**Searching crystals of space group P6_3/mmc that contain nitrogen for a chosen elastic constant C44**

Out of 12 crystals of space group P6_3/mmc that contain nitrogen, which one comes to an elastic constant C44 of 108.61 GPa, within 5.00 GPa? We check the candidates one after another with MACE-MPA-0 in MACE 0.3.16. Previous calculations provide a starting point: the formation energy of each candidate, shown here.

| candidate | formation energy (eV/atom) |
|---|---|
| MgWN2 | −0.747 |
| YTaN2 | −1.508 |
| V2InN | −0.621 |
| MnBeN2 | −0.282 |
| LuTaN2 | −1.641 |
| SrCuN | −0.080 |
| Zr2TiN | −0.815 |
| TiCrN2 | −0.953 |
| VBeN2 | −0.725 |
| Zr4AlN3 | −1.390 |
| BeReN2 | −0.133 |
| Hf2InN | −1.037 |

Past results for crystals of space group P6_3/mmc that contain nitrogen point the way, since a higher formation energy in these crystals has mostly come with a lower elastic constant C44.

1. First up is Hf2InN, and its elastic constant C44 is 85.53 GPa.
2. The value lies below the target. A crystal with a lower formation energy should help, so Zr4AlN3 (−1.390 eV/atom) is next, giving 111.96 GPa.

That settles it: this crystal is the one we were after.